The question considered here is which pressure gives Ge2SnTe3 (I4/mmm) a lattice parameter c of 17.5455 Å, to within 0.0300 Å. It is answered with PBEsol calculations carried out in the unnamed code. The set of settings at which calculations were possible is limited to 0, 1.5, 3, 4.5 and 6 GPa.

A first run is made at 4.5 GPa, giving 17.6433 Å.

The search has so far produced a value that is too high. As pressure usually shortens the lattice parameters, the next run is made at 6 GPa, which returns 17.5246 Å.

With this result inside the tolerance, the search is complete after two runs.

Interpolating between the calculated points, a value of exactly 17.5455 Å would correspond to roughly 5.74 GPa.